Finding the strain along the line at right angles to a shortest lattice vector under uniaxial stress that gives WMoSe4 (single layer) a chosen minimum direct gap

For WMoSe4 (single layer), the question is at which strain along the line at right angles to a shortest lattice vector under uniaxial stress the minimum direct gap reaches 1.460 eV, within 0.006 eV. Calculations with WC in Quantum ESPRESSO answer it one run at a time. Before these calculations, each structure was relaxed with another method, PBE. It helps to keep in mind that the calculations cover just 0, +0.75, +1.5 and +2.25 %, and nothing beyond these settings.

Starting at 0 %, the calculation returns 1.472 eV. The first run already used a setting at one end of the available range, and its result came out too high. That leaves only settings on one side to try, so the next run uses +1.5 %. It gives 1.414 eV. The target lies between the results at 0 % and +1.5 %, so the next run is at +0.75 %, between the two. It gives 1.442 eV. The search ends without a match. Between 0 % and +0.75 %, which sit next to each other among the available settings, the result passes through 1.460 eV, but neither run lands close enough. Of the two, 0 % comes nearest, at 1.472 eV. Interpolating in a straight line suggests the target would be reached at about +0.30 %.